### Finding the biaxial strain in the (001) plane that gives GaIn3P4 (Pmm2) a set band gap

We calculate the band gap of GaIn3P4 (Pmm2) with PBE+D3(BJ) in GPAW at several values of the biaxial strain in the (001) plane until it equals 0.660 eV within 0.030 eV. The geometries come from an earlier relaxation with PBEsol. Runs can be made at -1.5, 0, +1.5 and +3 % only.

A first run at +3 % yields 0.574 eV.

With the extreme setting the value is too low, which leaves settings on one side only. +1.5 % comes next and gives 0.742 eV.

No setting meets the tolerance. +1.5 % and +3 % are neighbours whose results bracket 0.660 eV, and the closer one is +1.5 % (0.742 eV). Linear interpolation puts the target near +2.2 %.